At which biaxial strain in the (0001) plane does the density of Si (P6_3/mmc) reach 2.136 g/cm³, within 0.008 g/cm³? Calculations with optB86b-vdW in VASP can answer this. Runs were possible at a fixed set of settings only. These were 0, +1.5, +3 and +4.5 %.

We start at 0 %. The result is 2.299 g/cm³. The current value is too high. Here the physics helps, since stretching a crystal usually lowers its density. The next setting is therefore +1.5 %. It gives 2.242 g/cm³. A straight line through the last two runs hits the target at about +4.3 %. The nearest available setting is +4.5 %. It gives 2.131 g/cm³. That is within the tolerance, and the search ends.